**Finding the share of Te replaced by S that gives PbTe (rock salt) the required volume per atom**

To find the share of Te replaced by S that gives PbTe (rock salt) a volume per atom of 31.542 Å³ (within 0.400 Å³), we ran a series of PBEsol calculations in Quantum ESPRESSO. For this question, the choice is limited to 0, 25, 50, 75 and 100 %, since those are the only settings at which runs are possible.

Run 1 is at 0 % and yields 33.303 Å³. Starting from an extreme setting, the first result was too high. Settings on that side are exhausted by definition, so we move inward to 25 %. The result there is 31.565 Å³. That meets the target within the tolerance, which ends the search after two runs.